## Reaching a target mean nearest-neighbour distance in ZnCdTe2 (P-4m2) by adjusting the strain along [001] under uniaxial stress

At what strain along [001] under uniaxial stress does the mean nearest-neighbour distance of ZnCdTe2 (P-4m2) come to 2.6961 Å, within 0.0005 Å? Calculations with Stillinger-Weber in LAMMPS answer this. The available settings are limited to -1.6, -0.8, 0, +0.8 and +1.6 %.

Our first try is at 0 %, which gives 2.6936 Å. Our current value is too low, and stretching a crystal usually moves its atoms apart. The search therefore moves to +1.6 %, which gives 2.6985 Å. The last two runs, joined by a straight line, put the target at roughly +0.82 %. At +0.8 %, the closest setting to that, the result is 2.6961 Å. The result falls within the tolerance, so the search is finished after three runs.